Choosing the biaxial strain in the (10-10) plane for a target volume per atom in ZnHgTeSe (R3m)

The task is to find the biaxial strain in the (10-10) plane at which the volume per atom of ZnHgTeSe (R3m) reaches 27.846 Å³, within 0.060 Å³. We answer this with PBEsol calculations in GPAW. The available settings are -4.5, -3, -1.5 and 0 %. Nothing in between can be computed.

Starting at -3 %, we obtain 27.452 Å³. It helps to remember that stretching a crystal usually gives it more volume. Our value is too low, so 0 % is the next setting on the right side, and it gives 28.233 Å³.

A straight line through the last two runs reaches the target at about -1.5 %. The nearest setting available is -1.5 %, which gives 27.850 Å³. The result lies within the tolerance, which completes the search.